The question for HfMoTe3Se (P3m1) is this: at which biaxial strain in the (0001) plane does its density of states near the Fermi level come to 0.366 states/eV per atom, within 0.006 states/eV per atom? Calculations with LDA in GPAW 26.7.0 will tell us. The geometries entering these calculations come from a prior relaxation with rev-vdW-DF2. The calculations, however, can be carried out only at -1, 0, +1 and +2 %, so any answer has to come from among these settings.

Starting at 0 %, we obtain 0.318 states/eV per atom. Since the result is too low and one point does not reveal the direction, we try -1 % next and obtain 0.364 states/eV per atom. Since this is within the tolerance of the target, the search ends at this point.